**Matching a target maximum zone-centre phonon frequency without LO shift within crystals of space group P-6m2**

The target is a maximum zone-centre phonon frequency without LO shift of 719 cm⁻¹, within 20 cm⁻¹, among 13 crystals of space group P-6m2. We evaluate the candidates singly with PBEsol in SIESTA 5.4.2. Earlier calculations give the bulk modulus of each candidate, as the table lists.

```
candidate  bulk modulus (GPa)
HfMoN2                  313.1
Sr3Te2Se                 41.3
Ga2CO                   154.5
BaPbP                    40.5
HfNbCN                  234.5
TiNbCN                  244.2
MgZnNF                  122.8
HfNbN2                  305.8
Li7Mg                    17.0
AlGaIn2O6               183.7
Sc2AlGaO6               197.0
Ba3SeS2                  44.0
NbVCN                   264.9
```

The search draws on earlier results for crystals of space group P-6m2, in which the maximum zone-centre phonon frequency without LO shift is mostly higher where the bulk modulus is higher.

For Ba3SeS2, the first candidate, we obtain a maximum zone-centre phonon frequency without LO shift of 245 cm⁻¹.

The value falls short, so we move to NbVCN, with a higher bulk modulus of 264.9 GPa. It returns 747 cm⁻¹.

A linear estimate from the last two results suggests a bulk modulus of about 252.6 GPa. Among those left, TiNbCN is nearest, at 244.2 GPa. Its result is 714 cm⁻¹.

With this result the search finds its crystal and stops after three runs.